**Selecting among films with (11-20) faces by their surface energies**

I ask which of 10 films with (11-20) faces has a surface energy of 3.1 J/m², within 0.1 J/m², and calculate the surface energy one candidate at a time with PBEsol in Quantum ESPRESSO.

From earlier calculations, I have the following values of mean nearest-neighbour distance for the candidates.

| candidate | crystal structure | film | mean nearest-neighbour distance (Å) |
|---|---|---|---|
| CdHgTeS(11-20) | P3m1 | 8.7 Å | 2.559 |
| TiNbC(11-20) | P3m1 | 6.1 Å | 2.058 |
| CsRb3CuIrC4(11-20) | P3m1 | 10.9 Å | 2.082 |
| Ca2IN(11-20) | R-3m | 3.8 Å | 2.460 |
| ZrNbCN(11-20) | R3m | 4.8 Å | 2.151 |
| Na2TaNbO6(11-20) | R-3 | 8.2 Å | 1.985 |
| LaNi2Si(11-20) | R-3m | 4.0 Å | 2.406 |
| ZrB2(11-20) | P6/mmm | 7.9 Å | 2.002 |
| GaInN2(11-20) | P3m1 | 8.4 Å | 1.958 |
| Sn5Se4S(11-20) | R-3m | 4.2 Å | 2.706 |

Since earlier results for films with (11-20) faces mostly pair a larger mean nearest-neighbour distance with a lower surface energy, I use the mean nearest-neighbour distance to pick which candidate to try. The first candidate is Sn5Se4S(11-20), for which I obtain 0.2 J/m². The result falls short of the target. I therefore choose ZrNbCN(11-20), whose mean nearest-neighbour distance is smaller at 2.151 Å, and obtain 3.1 J/m². The value agrees with 3.1 J/m² within the tolerance, so this crystal is the answer to the search.